**Searching crystals of three elements for a given volume per atom**

Which of these 10 crystals of three elements has a volume per atom of 14.0 Å³, within 0.6 Å³? We calculate the volume per atom one candidate at a time with r2SCAN in the unnamed code.

This table gives the known mean atomic mass for every candidate.

| candidate | mean atomic mass (u) |
|---|---|
| ZrHfO4 (I-4m2) | 55.6 |
| HfGeO4 (P6_3mc) | 52.5 |
| AlGa4P5 (I-4m2) | 46.1 |
| ZrTi3O8 (I-42m) | 30.2 |
| K3Au3Bi2 (P-6m2) | 140.8 |
| Si5PbC6 (P3m1) | 35.0 |
| ZrCoAs (P4_2/mmc) | 75.0 |
| Cd4H5F3 (P-43m) | 42.6 |
| In2Si2O7 (Fd-3m) | 36.2 |
| HfTi3O8 (Amm2) | 37.5 |

Among crystals of three elements, a higher mean atomic mass has mostly gone with a larger volume per atom in earlier results. That guides which candidate we try. The first candidate is In2Si2O7, and its volume per atom comes out as 9.5 Å³. Since that is too low, we choose ZrHfO4, with a higher mean atomic mass of 55.6 u, and obtain 14.2 Å³. So this crystal is the one we were looking for.